For In2TeSe (single layer), the biaxial strain in its plane is sought that brings the electron affinity to 3.878 eV, within 0.008 eV, using PBEsol calculations in VASP. Only the settings -1, 0, +1 and +2 % can be computed.

A first calculation at −1 % returns 3.728 eV. Since the first run sat at the edge of the available settings and fell short of the target, the search can move in one direction only. +1 % comes next and yields 3.831 eV. A straight line through the last two runs reaches the target at about +1.9 %. The nearest available setting, +2 %, gives 3.883 eV. The result lies close enough to 3.878 eV, within the tolerance, and the search is complete.